## Selecting from crystals of space group Pm-3m a crystal of given shear modulus

This section follows a search among 11 crystals of space group Pm-3m for a shear modulus of 33.20 GPa, within 3.00 GPa, in which the candidates are calculated one at a time with MACE-MPA-0 in MACE 0.3.16.

The table below gives the mean nearest-neighbour distance of every candidate, taken from earlier calculations.

| candidate | mean nearest-neighbour distance (Å) |
|---|---|
| GaFe3N | 2.035 |
| Pb4Te3S | 3.231 |
| Ti3AlSi | 2.472 |
| Hf3NbO8 | 2.189 |
| Ti3InN4 | 2.193 |
| Sc4O | 2.472 |
| CdPb3S4 | 2.954 |
| Mg3CuO4 | 2.125 |
| Sc3InO | 2.424 |
| Ge4Te3S | 2.945 |
| BaCd3Te4 | 3.224 |

Earlier results for crystals of space group Pm-3m show that those with a larger mean nearest-neighbour distance mostly have a lower shear modulus. This guides the choice among the candidates.

The first candidate is GaFe3N, whose shear modulus comes out as 71.68 GPa. Since the result exceeds the target, we turn to a larger mean nearest-neighbour distance and take Ti3AlSi, with 2.472 Å, which gives 46.50 GPa. Being too high, this points towards a larger mean nearest-neighbour distance. The candidate Ge4Te3S, with a mean nearest-neighbour distance of 2.945 Å, gives 33.65 GPa. This is the crystal that was sought, and the search ends here.